### Candidates among tin-doped crystals for a wanted maximum gap near the Fermi level

The question was which of these 14 tin-doped crystals has a maximum gap near the Fermi level of 1.317 eV, give or take 0.100 eV. I ran the candidates one by one with r2SCAN in the unnamed code. Here is the distance to the site's neighbours of each candidate from earlier calculations.

```
candidate	crystal structure	defect	mean distance to neighbours (Å)
YSc4InN6	Cm	Sn-doped, cell of 24 atoms	2.27
AlGa2In2P5	Cm	Sn-doped, cell of 30 atoms	2.58
PbTiO3	P4mm	Sn-doped, cell of 40 atoms	2.61
Al2GaInO6	R3	Sn-doped, cell of 40 atoms	2.08
MgZn4O5	I4/mmm	Sn-doped, cell of 50 atoms	2.31
Al6As3P2N	P31m	Sn-doped, cell of 36 atoms	2.36
GaIn3SbP3	R3m	Sn-doped, cell of 32 atoms	2.66
NbAlO4	Pbcn	Sn-doped, cell of 48 atoms	2.04
MgSe	zinc blende	Sn-doped, cell of 54 atoms	2.85
LaGaO3	R-3c	Sn-doped, cell of 40 atoms	2.11
ZnSb	Pbca	Sn-doped, cell of 32 atoms	2.73
Zn2PN3	Cmc2_1	Sn-doped, cell of 36 atoms	2.01
Na3VO4	I-42m	Sn-doped, cell of 32 atoms	1.95
SrAgBiSe3	P2_1/m	Sn-doped, cell of 24 atoms	2.90
```

The choice follows a trend seen for tin-doped crystals: where the distance to the site's neighbours is larger, the maximum gap near the Fermi level is mostly smaller.

1. The first run was for Sn-doped SrAgBiSe3. It gave a maximum gap near the Fermi level of 0.866 eV.
2. That falls short. A crystal with a smaller distance to the site's neighbours should help, so I ran Sn-doped ZnSb, whose distance to the site's neighbours is 2.73 Å. It gave 0.245 eV.
3. With Sn-doped ZnSb the result moved the wrong way. So distance to the site's neighbours isn't the only factor. I continued from there. To bring the result up, I went to Sn-doped Al6As3P2N, which has a smaller distance to the site's neighbours (2.36 Å). Its result was 0.835 eV.
4. That is too low, so I picked a crystal with a smaller distance to the site's neighbours: Sn-doped YSc4InN6, at 2.27 Å. It gave 1.274 eV.

That matches 1.317 eV within the tolerance. This is the one. It took four runs.